Selection of a crystal by minimum direct gap from crystals that contain gallium

We sought, among 10 crystals that contain gallium, a crystal with a minimum direct gap of 4.8 eV to within 0.1 eV. Candidates were calculated one after another with PW91 using FLEUR. Structural relaxation had been carried out beforehand using PBE. Below, each candidate is listed together with its known mean atomic mass.

| candidate | structure | mean atomic mass (u) |
|---|---|---|
| Y3GaN4 | P-43m | 49.06 |
| LiGaF4 | R-3m | 25.44 |
| ZnGa2O4 | spinel | 38.40 |
| GaAlN2 | P-4m2 | 31.18 |
| GaAlSb2 | P-4m2 | 85.06 |
| GaBP2 | R3m | 35.62 |
| AlGa3In2N6 | Cm | 45.82 |
| YScGaN3 | P3m1 | 40.93 |
| Ga2O3 | R-3c | 37.49 |
| AlGa2AsP2 | P3m1 | 50.55 |

The choice of candidates was guided by earlier results for crystals that contain gallium, in which a higher mean atomic mass mostly goes with a smaller minimum direct gap. The first candidate, AlGa2AsP2, gives a minimum direct gap of 1.1 eV. With the value below the target, the search moved to GaAlN2, a crystal with a lower mean atomic mass (31.18 u), which gives 2.7 eV. To raise the result, we selected a crystal with a lower mean atomic mass: LiGaF4, at 25.44 u. Its calculation yields 4.7 eV. As this value matches the target within the tolerance, the search ends with this crystal, after three runs in total.